The search covers 10 point defects in crystals that contain gallium, looking for a change in volume per atom of 0.966 % with a tolerance of 0.100 %. Each candidate is calculated separately with PBE+D3(BJ) in GPAW.

The following table collects the distance to the site's neighbours of each candidate from earlier calculations.

\begin{tabular}{lrrr}
\hline
candidate & crystal structure & defect & mean distance to neighbours (Å) \\
\hline
Ga3InTeSe3 & P3m1 & Pb-doped, cell of 32 atoms & 2.879 \\
GaTe & P6\_3/mmc & Ge-doped, cell of 32 atoms & 2.690 \\
Ga3InSe4 & P2\_1/m & Hg-doped, cell of 32 atoms & 2.639 \\
Ga3InSe3S & P3m1 & Cl-doped, cell of 32 atoms & 2.613 \\
Ga4Se3S & P3m1 & Te-doped, cell of 32 atoms & 2.618 \\
GaIn3Te2Se2 & P3m1 & Br-doped, cell of 32 atoms & 2.776 \\
GaInSeS & R3m & I-doped, cell of 28 atoms & 2.829 \\
Ga4Te2SeS & P3m1 & 12.5\% Si & 2.594 \\
GaInTeSe & P-6m2 & 12.5\% Bi & 2.855 \\
GaTlTeSe & P-6m2 & Cd-doped, cell of 32 atoms & 2.725 \\
\hline
\end{tabular}

For point defects in crystals that contain gallium, earlier results link a larger distance to the site's neighbours with a larger change in volume per atom in most cases, which indicates where to look next. Cl-doped Ga3InSe3S comes first and gives 0.185 %. A value that is too low calls for a larger distance to the site's neighbours, so Ge-doped GaTe, whose distance to the site's neighbours is 2.690 Å, is calculated next, giving 0.017 %. Ge-doped GaTe does not follow the rule of thumb, since its result lies further from the target. Factors besides the distance to the site's neighbours play a part, and the search continues. The next candidate, Br-doped GaIn3Te2Se2, has a larger distance to the site's neighbours of 2.776 Å, chosen because the last result was too low. Its result is 1.029 %. This is the crystal that matches 0.966 %, found after three runs.